Target: a mean nearest-neighbour distance of 2.5070 Å for TeSe5 (C2), within 0.0005 Å. Setting varied: biaxial strain in the (010) plane. Each run is calculated with LDA in CP2K. The set of permitted settings is limited to -3, -1.5, 0, +1.5 and +3 %.

The first run, at 0 %, gives 2.5025 Å. It is known that stretching a crystal usually moves its atoms apart. As the value so far is too low, +3 % is the appropriate next setting. It yields 2.5073 Å.

The target of 2.5070 Å is met within the tolerance after two runs. An interpolation between the runs puts the exact target of 2.5070 Å near +2.81 %.